The target is a volume per atom of 11.45 Å³ (within 0.02 Å³) for Hf4TaC2N3 (R-3m). Calculations with LDA in SIESTA 5.4.2 locate the required biaxial strain in the (0001) plane. Within this study, simulations are restricted to 0, +0.8, +1.6 and +2.4 %.

Initially, at 0 %, the value is 11.24 Å³. Because stretching a crystal usually gives it more volume, a result that is too low points to +0.8 % as the next setting. This run gives 11.34 Å³. Next comes +1.6 %, the setting closest to the linear estimate of about +1.68 %. It gives 11.45 Å³. Since this matches the target of 11.45 Å³ within the tolerance, no further runs are needed.